Determination of the biaxial strain in the (0001) plane that gave Al2GaAs2P (P3m1) the wanted band gap

The objective was a band gap of 0.967 eV (tolerance 0.020 eV) for Al2GaAs2P (P3m1), adjusted through the biaxial strain in the (0001) plane. Runs were done in Quantum ESPRESSO with optB88-vdW. The geometries used were taken from prior relaxations with PBE. Runs were possible only at 0, +0.75, +1.5 and +2.25 %.

A first calculation at 0 % returned 1.083 eV. The search started from an end setting, where the value was found to be too high. This left settings on one side only. +1.5 % followed and yielded 0.811 eV.

By linear estimate from the two latest runs, the target lay near +0.64 %. The next run used +0.75 % and gave 0.964 eV. The tolerance was met, and the search ended here.